Target: a transverse speed of sound of 3.01 km/s for Si (I4/mmm), within 0.09 km/s. The setting varied is share of Si replaced by Ge, and the transverse speed of sound is calculated with r2SCAN using GPAW. Runs are available only at 0, 37.5, 62.5 and 87.5 %.

The first run, at 62.5 %, gives 3.38 km/s. A second point is needed to find the direction, as the value is too high. At 37.5 % it is 3.82 km/s. A straight line through the last two runs reaches the target at about 84 %. The nearest available setting is 87.5 %, which gives 2.97 km/s. Since this is within tolerance, the search ends after three runs.